A crystal is sought among 15 crystals of three elements whose maximum zone-centre phonon frequency without LO shift lies within 20.0 cm⁻¹ of 281.6 cm⁻¹. The candidates are calculated in turn with SevenNet-l3i5, run in SevenNet 0.13.0. The table below gives the mean nearest-neighbour distance of every candidate, taken from earlier calculations.

| candidate | mean nearest-neighbour distance (Å) |
|---|---|
| CrMo3N4 (P-6m2) | 2.128 |
| SiGe5N8 (R-3m) | 1.929 |
| SrCaH4 (Pmn2_1) | 2.352 |
| MnCoP (P-62m) | 2.261 |
| Mg4Ta2O9 (P321) | 1.946 |
| Al3NiPt (P3m1) | 2.503 |
| Ir2SiGe (Pmn2_1) | 2.474 |
| In2PN (R3m) | 2.290 |
| TiWO4 (Pc) | 1.967 |
| Al5CuPt (Cm) | 2.593 |
| Al2Cu5Ag (Amm2) | 2.597 |
| CaAl2Ga2 (C2/m) | 2.713 |
| In2Cu9Au (P3m1) | 2.595 |
| Fe3Co3Pt2 (P-4m2) | 2.590 |
| Hf2AlB2 (Cmmm) | 2.242 |

For crystals of three elements, earlier results suggest that a larger mean nearest-neighbour distance usually comes with a lower maximum zone-centre phonon frequency without LO shift, so the choice follows that trend.

1. For CrMo3N4, chosen first, the result is 607.3 cm⁻¹.
2. This is too high, so a crystal with a larger mean nearest-neighbour distance is taken next: Ir2SiGe, with 2.474 Å. It gives 389.1 cm⁻¹.
3. Joining the last two results by a straight line gives a mean nearest-neighbour distance of about 2.644 Å for the target. Among those left, Al2Cu5Ag is closest, at 2.597 Å, and it gives 283.0 cm⁻¹.

This crystal is the one sought, and the search ends.